The runs below search for the biaxial strain in the (0001) plane that gives WS2 (P6_3/mmc) a band gap of 0.978 eV, allowing 0.004 eV either way. They were done with r2SCAN in Quantum ESPRESSO. The calculations use structures that had first been relaxed with PBE+D3(BJ). The settings covered by the runs are -3, -2, -1 and 0 %. No other settings can be checked with this data.

The first setting tried is -1 %, and the result is 1.001 eV. Since the value is too high and the direction is not yet known, a second run is made at 0 %. The result is 0.978 eV. This meets the target of 0.978 eV within the tolerance. The search took two runs in total.